# Locating a prescribed electron affinity within a set of films that contain oxygen

We seek a crystal with an electron affinity of 5.8 eV, within 0.1 eV, among 12 films that contain oxygen. Each candidate is calculated in turn with PBEsol, using CP2K. The atomic positions and cell shapes had been optimised with PBE in advance. The band gap of every candidate is known from earlier calculations. The following table collects these values.

| candidate | crystal structure | film | band gap (eV) |
|---|---|---|---|
| ScAlO3(100) | C2/m | 10.6 Å | 2.832 |
| Ba2HfO4(001) | I4/mmm | 20.3 Å | 2.951 |
| LaCuSeO(100) | P4/nmm | 4.1 Å | 1.163 |
| AgIO4(110) | I-42m | 7.4 Å | 0.603 |
| TiO2(001) | C2/m | 6.3 Å | 2.464 |
| YAlO3(11-20) | R-3c | 5.3 Å | 3.903 |
| SrMoO4(001) | I4_1/a | 6.1 Å | 3.815 |
| ZrO2(100) | Pca2_1 | 8.0 Å | 3.625 |
| ZrHfO4(001) | P2_1/c | 5.4 Å | 3.517 |
| In2O3(10-11) | R-3c | 9.2 Å | 0.803 |
| ZrTiN2O(010) | Cc | 5.4 Å | 1.783 |
| SiO2(010) | Cc | 4.4 Å | 5.985 |

Earlier results for films that contain oxygen show that the band gap and the electron affinity mostly move in opposite directions. This trend guides the choice of candidates.

First, ScAlO3(100) is examined. Its electron affinity is 4.5 eV. This result is too low. A crystal with a smaller band gap is taken next. This is ZrTiN2O(010), with a band gap of 1.783 eV, and it gives 4.1 eV. For ZrTiN2O(010), the value moved the wrong way. The band gap alone does not determine the result. Further candidates are examined. Since the result is too low, a candidate with a smaller band gap is chosen. AgIO4(110) has a band gap of 0.603 eV and gives 6.1 eV. A linear estimate from the last two results places the target near a band gap of 0.780 eV. The closest remaining candidate is In2O3(10-11), at 0.803 eV. Its result is 5.9 eV. With this result the sought crystal is found. The search is complete.